### Search over biaxial strain in the (0001) plane for a set minimum direct gap of Al4GaN5 (R3m)

The minimum direct gap of Al4GaN5 (R3m) should come to 3.193 eV (tolerance 0.009 eV). The biaxial strain in the (0001) plane is varied, and each setting is calculated with PBEsol in VASP 6.6.1. Calculations are limited to -1.6, -0.8, 0, +0.8 and +1.6 %.

Run 1, at 0 %, yields 3.146 eV. Too low so far, and one run does not show which way to go. A second run at +1.6 % gives 3.032 eV. On a linear estimate the target lies at about -0.66 %. The closest setting that can be run is -0.8 %: 3.187 eV. Target reached, and the search ends after three runs.